Problem: find one of 15 crystals that contain silver with a density of 4.47 g/cm³, allowing 0.30 g/cm³. Calculations use PBEsol in VASP 6.6.1, one candidate at a time. The mean atomic mass is already known for each candidate:

| candidate | mean atomic mass (u) |
|---|---|
| LuYAgOs (F-43m) | 140.5 |
| ScZr2AgO6 (I-42m) | 43.1 |
| Zn2GaAgS4 (Ama2) | 54.6 |
| Al3Cu2Ag (Fmm2) | 52.7 |
| Sr2AgPtAs2 (P-6m2) | 104.7 |
| AgPt2AsO4 (Immm) | 79.6 |
| Rb2NaTi2AgO6 (C2) | 41.1 |
| TaCo2Ag (P4/mmm) | 101.7 |
| Li5AgCl6 (P-3m1) | 29.6 |
| CoCu2Ag2 (R3m) | 80.4 |
| RbAgO (I4/mmm) | 69.8 |
| Ba3Ag2 (R-3) | 125.5 |
| Ti2Ag2SiGe (Pmn2_1) | 68.7 |
| AgPd2Sn2 (P3m1) | 111.6 |
| NiCu4Ag3 (Pmm2) | 79.6 |

Among crystals that contain silver, a higher mean atomic mass mostly goes with a higher density, according to earlier results. The search uses this rule.

The first candidate is RbAgO. Its density comes out as 4.86 g/cm³.

The result exceeds the target. We therefore choose Ti2Ag2SiGe, whose mean atomic mass is lower (68.7 u), and obtain 7.21 g/cm³.

This departs from the rule of thumb, since the result for Ti2Ag2SiGe moved away from the target. The mean atomic mass is not all that counts. The search continues. Since we are above the target, the next candidate should have a lower mean atomic mass. We choose ScZr2AgO6, whose mean atomic mass is 43.1 u, and get 5.76 g/cm³.

This result is too high. A crystal with a lower mean atomic mass is tried next. That is Li5AgCl6, with a mean atomic mass of 29.6 u. It gives 2.90 g/cm³.

Drawing a straight line through the last two points gives a target mean atomic mass of about 37.0 u. The candidate closest to this is Rb2NaTi2AgO6, with 41.1 u. It yields 4.55 g/cm³.

This is the required crystal. The search took five runs.